## LaYO3 (P3m1): adjusting pressure to reach a prescribed volume per atom

This search seeks the pressure for which LaYO3 (P3m1) has a volume per atom of 14.38 Å³, with a tolerance of 0.10 Å³. Each run is a CHGNet 0.3.0+D3(BJ) calculation performed in the chgnet package. Within this study, a crystal can be evaluated at 0, 5, 10 and 20 GPa only.

A first calculation is made at 0 GPa and returns 14.95 Å³.
The result up to this point is too high. Given that pressure lowers the volume per atom, the setting 5 GPa is examined next. It gives 14.44 Å³.
This agrees with the target of 14.38 Å³ within the tolerance, and the search ends after two runs.